# Matching a set band gap within a group of crystals that contain germanium

The search looks among 15 crystals that contain germanium for one with a band gap of 0.81 eV, within 0.09 eV. Each candidate is calculated in turn with r2SCAN+rVV10 in the unnamed code. For all candidates, the mean atomic mass is known in advance. The values are as follows.

| candidate | mean atomic mass (u) |
|---|---|
| HfSiGe (F222) | 93.07 |
| NiIrGe (P4/nmm) | 107.85 |
| ZrNiGe (half-Heusler) | 74.18 |
| Ga2GeSb2Se7 (P3m1) | 84.03 |
| Ca2ZrGeO6 (Amm2) | 34.00 |
| Ge2BiSbTe5 (R3m) | 123.78 |
| GeSn2N4 (I-42d) | 52.30 |
| MgGeAs2 (I-42d) | 61.69 |
| NiPtSiGe (P2_1/m) | 88.62 |
| Li2WGeO6 (P4/m) | 36.63 |
| Cu2GeSe2S (Cmc2_1) | 64.95 |
| TiNi4Ge3 (Im-3m) | 62.57 |
| GaGeBi3Se7 (P3m1) | 110.17 |
| In2Ge2Te5 (P-3m1) | 112.54 |
| Sc2Ge2Se2S3 (P3m1) | 54.37 |

In crystals that contain germanium, the mean atomic mass and the band gap mostly move in opposite directions, as earlier results show. Those with a higher mean atomic mass thus tend to have a smaller band gap. This guided the search. The search begins with GaGeBi3Se7, which gives 0.33 eV. The result is below the target. So the next candidate has a lower mean atomic mass: HfSiGe, at 93.07 u. It gives 0.00 eV. The value for HfSiGe moved away from the target, against expectation. The mean atomic mass is therefore not the whole story. The search goes on. To raise the value, the next candidate is ZrNiGe, with a lower mean atomic mass, namely 74.18 u. Its result is 0.82 eV. The crystal meets the condition. The search took three runs.